At which biaxial strain in the (010) plane does the density of NiPtGe (Pm) equal 12.494 g/cm³, within 0.005 g/cm³? PBE calculations in VASP are used to answer this. Runs are available at -1.6, -0.8, 0, +0.8 and +1.6 % and at no intermediate or further settings.

The first calculation is done at -1.6 % and gives 12.590 g/cm³.

So far the result is too high. From physics, stretching a crystal usually lowers its density. Accordingly, -0.8 % was run next, and it gave 12.547 g/cm³.

A linear estimate based on the last two runs gives +0.19 %. This is rounded to the nearest available setting, 0 %, which gives 12.510 g/cm³.

The last step went in the right direction but not far enough, so the next run is at +0.8 %. It gives 12.497 g/cm³.

This meets the target within the tolerance. The search stops here, with four runs made in total.